At which biaxial strain in the (10-10) plane does the mean nearest-neighbour distance of PtRh (R-3m) reach 2.7242 Å, within 0.0060 Å? We answer this with PBE calculations in SIESTA. Only the settings -4.5, -3, -1.5 and 0 % are available for runs.

Starting at -3 %, the calculation gives 2.6791 Å.

Because stretching a crystal usually moves its atoms apart, a result that is too low points to 0 % as the next setting. That run gives 2.7562 Å.

A straight line through the last two runs reaches the target at about -1.2 %. The nearest available setting is -1.5 %, which gives 2.7205 Å.

That is within the tolerance, which ends the search after three runs.